Among 10 crystals that contain sulfur, a crystal is sought whose volume per atom is 22.787 Å³, within 0.300 Å³. Each candidate is calculated in turn with LDA, using GPAW 26.7.0.

The table below gives the known mean atomic mass of every candidate.

```
candidate             mean atomic mass (u)
Ga2S3 (I4_1md)                        47.1
ZnBeS2 (P3m1)                         34.6
Sn2SeS (R-3m)                         87.1
InCuSeS (I2_12_12_1)                  72.3
Re2TeSeS2 (P3m1)                     107.2
MgZnCd2S4 (P3m1)                      55.3
RuS2 (P6_3/mmc)                       55.1
ZrMoS4 (P-6m2)                        52.6
SnSeS (P-3m1)                         76.6
RbLuS2 (R-3m)                         81.1
```

Previous calculations on crystals that contain sulfur show a tendency for the volume per atom to be larger when the mean atomic mass is higher, and this informs the selection. The first candidate is Sn2SeS, whose volume per atom comes out as 24.232 Å³. Since the result is too high, SnSeS is chosen next for its lower mean atomic mass of 76.6 u. The result is 22.968 Å³. This crystal fulfils the requirement. No further candidates are examined.